At what share of Te replaced by Se does Te (P3_121) reach a density of 6.629 g/cm³, to within 0.060 g/cm³? I run PBE+D3(BJ) calculations in the unnamed code to answer that. I can run the calculations at 0, 16.7, 50, 83.3 and 100 % and at no other settings.

The first result, at 83.3 %, is 5.632 g/cm³.

That falls short of the target, but one run alone does not show which way to go. At 100 % I get 5.353 g/cm³.

Going by a straight line through the last two points, the target lies at about 24 %. So I take 16.7 %, the nearest setting, which gives 6.447 g/cm³.

A straight line through the last two runs reaches the target at about 3 %. The nearest setting available is 0 %, and it gives 6.602 g/cm³.

That is within the tolerance, and the search stops here.